My question here is simple: what pressure brings the density of AlS (P6_3/mmc) to 2.6 g/cm³, give or take 0.1 g/cm³? To find out, I ran HSE06+D3 calculations in VASP. The settings available to me were limited to 0, 1.5, 3 and 6 GPa.

My first run, at 0 GPa, gives 2.2 g/cm³.

So far the value was too low. It is well established that pressure raises the density, so the next setting to try was 1.5 GPa, and it gave 2.3 g/cm³.

Fitting a straight line to the last two runs points to about 6.0 GPa. The nearest setting, 6 GPa, gives 2.6 g/cm³.

That result lies within the tolerance, so three runs were all it took.